The aim was to find the pressure at which Ce3HfO8 (P4/mmm) has a volume per atom of 12.576 Å³, to within 0.010 Å³, using PET-OMat-S calculations in UPET. The available runs are restricted to 0, 1.5, 3 and 4.5 GPa, and intermediate settings were not computed.

The first run, at 1.5 GPa, gives 12.766 Å³.
Given that pressure lowers the volume per atom, a value that is too high points toward 4.5 GPa, and the run there gave 12.579 Å³.
This is within the tolerance, which ends the search after two runs.